Elastic constant C33 as a selection criterion for crystals that contain lanthanum

The task is to find, among 12 crystals that contain lanthanum, one with an elastic constant C33 of 139 GPa to within 10 GPa. Candidates are calculated one by one with PBEsol in CP2K.

Earlier calculations give the mean nearest-neighbour distance of every candidate, as set out in the following table.

```
candidate,structure,mean nearest-neighbour distance (Å)
LaIrPb3,I4mm,2.836
LaTeF,P4/nmm,2.830
LaTlSe2,R-3m,3.087
LaLuO3,P-6m2,2.291
Ca3La3CdPb,R-3m,3.527
LaClO,P4/nmm,2.624
LaNbGe3,P6_3/mmc,2.734
LaLuO3,P3m1,2.271
LaScO3,P-6m2,2.216
KLaHf2O6,P4/mmm,2.191
KLaTi2O6,P4/mmm,2.095
Ca3La3Pb2,R-3m,3.543
```

In earlier results for crystals that contain lanthanum, those with a larger mean nearest-neighbour distance have mostly shown a lower elastic constant C33. The search makes use of this.

The first calculation, for LaTlSe2, yields 60 GPa. The result falls short of the target. The next candidate is therefore LaNbGe3, whose mean nearest-neighbour distance is smaller at 2.734 Å, and it yields 187 GPa. Drawing a straight line through the two latest results gives a mean nearest-neighbour distance of roughly 2.867 Å. LaIrPb3, with 2.836 Å, is nearest among those remaining and returns 93 GPa. A linear estimate from the last two results places the target near a mean nearest-neighbour distance of 2.786 Å. The closest remaining candidate is LaTeF, at 2.830 Å, which yields 97 GPa. The search ended without a match. On the results so far and the rule that guided the search, the wanted crystal should have a mean nearest-neighbour distance between 2.734 Å and 2.830 Å, but none of the untried candidates falls within that range. The closest result was that of LaTeF, at 97 GPa.